**Setting the pressure for a given change in volume per atom of In2Cu2TeS3 (C2)**

This page records a search for the pressure that gives In2Cu2TeS3 (C2) a change in volume per atom of -1.5 %, within 0.2 %. All runs were made with MACE-MPA-0+D3(BJ) in MACE. Only the settings 1, 2, 3 and 4 GPa can be used for the runs.

A starting run at 3 GPa yields -4.2 %. Too low a value is found, but one run does not show the direction. A second run at 2 GPa gives -2.9 %. About 0.9 GPa is obtained as a linear estimate from the last two runs. 1 GPa is the nearest setting available, and -1.5 % is found there. The result lies close enough to the target, and no further runs are needed. In total, three runs were made.